The aim is to find, among 15 crystals that contain cobalt, a crystal whose formation energy is -0.2564 eV/atom to within 0.0300 eV/atom. The formation energy was computed with MACE-MPA-0 in MACE 0.3.16, one candidate at a time. The following table lists the mean nearest-neighbour distance of each candidate, taken from earlier calculations.

| candidate | structure | mean nearest-neighbour distance (Å) |
|---|---|---|
| InCo4Ni2Sb | R-3m | 2.51 |
| CoAgAu2Sn4 | P2/m | 2.68 |
| Li4In2CoAu | R3m | 2.70 |
| CoNi2Cu3Sn2 | Pm | 2.60 |
| HfCoSi4 | Amm2 | 2.43 |
| Nb3CoAgMo3 | R3 | 2.53 |
| GaCo6PdN2 | P4/mmm | 2.01 |
| TiCo4W | P-6m2 | 2.46 |
| CoPtSi2 | Pmn2_1 | 2.34 |
| Mn2Fe2CoNiPt2 | Pc | 2.53 |
| Co3Au3Ru2 | P4mm | 2.59 |
| CoPdSi2 | Pmn2_1 | 2.32 |
| Co3Ru2Si10 | R-3m | 2.35 |
| Li4Co3MoP4 | Amm2 | 2.37 |
| Co3Ag3Sb2 | P4mm | 2.66 |

The choice is guided by earlier results for crystals that contain cobalt: those with a larger mean nearest-neighbour distance mostly also have a higher formation energy.

1. The first candidate is CoPdSi2, whose formation energy comes out as -0.4980 eV/atom.
2. Too low a value calls for a larger mean nearest-neighbour distance. The next candidate is TiCo4W, at 2.46 Å, and it gives -0.1464 eV/atom.
3. Fitting a straight line to the last two results gives a mean nearest-neighbour distance of about 2.42 Å for the target. The next candidate is HfCoSi4 (2.43 Å), the nearest one remaining, which gives -0.2447 eV/atom.

This crystal satisfies the target of -0.2564 eV/atom, which ends the search.